The goal is a crystal with an effective hole mass of 0.246 mₑ. A deviation of up to 0.020 mₑ is accepted. There are 9 crystals of space group P6_3/mmc to choose from. We calculate them one by one with LDA in GPAW 26.7.0.

The following table lists the band gap of the candidates. All values come from earlier calculations.

```
candidate  band gap (eV)
MoS2                0.69
LiNbS2              0.63
Rb2Te               1.44
Na3P                0.51
CsInO2              2.31
BaLiBi              0.37
WS2                 0.82
MoSe2               0.70
WSe2                0.84
```

Earlier results for crystals of space group P6_3/mmc show that those with a larger band gap mostly have a larger effective hole mass. This guides the choice of candidate.

1. LiNbS2 is calculated first. It gives 0.567 mₑ.
2. This is too high. So a crystal with a smaller band gap is next: BaLiBi, with a band gap of 0.37 eV. It gives 0.105 mₑ.
3. The last two results suggest, on a straight line, a band gap of about 0.45 eV. So Na3P comes next, with 0.51 eV. It gives 0.254 mₑ.

This crystal meets the target of 0.246 mₑ. No more candidates need testing.